Calculations with WC in SIESTA search 11 crystals that contain magnesium for a Young's modulus of 298.01 GPa, within 10.00 GPa. One candidate is calculated at a time.

The following table shows the mean nearest-neighbour distance for each candidate, taken from earlier calculations.

```
candidate       structure  mean nearest-neighbour distance (Å)
Mg2HgTe2Se           P3m1                               2.7258
MgGeN2               R-3m                               2.1019
MgSn3Se4            Pm-3m                               2.9548
CaMg2As2            P-3m1                               2.7361
Mg2Si        antifluorite                               2.7579
MgZrN2               R-3m                               2.2373
Mg3Pb2As2O2        I4/mmm                               2.4796
Mg8SiGe3            Pm-3m                               2.7604
Mg3SO2              P-3m1                               2.2606
MgSnN2               R-3m                               2.2500
MgZn2Se3            I-4m2                               2.4885
```

Among crystals that contain magnesium, a larger mean nearest-neighbour distance mostly goes with a lower Young's modulus, according to earlier results. The search made use of this.

The search starts with Mg8SiGe3. The result is 108.84 GPa. This falls short of the target. Mg3SO2 is chosen next, since its mean nearest-neighbour distance of 2.2606 Å is smaller. The result is 192.29 GPa. This lies below the target. A smaller mean nearest-neighbour distance is needed. MgGeN2 has 2.1019 Å and gives 355.66 GPa. A linear estimate from the last two results gives a mean nearest-neighbour distance of about 2.1579 Å. The closest remaining crystal is MgZrN2, at 2.2373 Å. Its result is 321.50 GPa. A straight line through the last two results puts the target at a mean nearest-neighbour distance of about 2.3304 Å. Of the remaining candidates, MgSnN2 comes nearest, with 2.2500 Å. It gives 291.18 GPa. This is the crystal that was looked for. No further crystals were checked.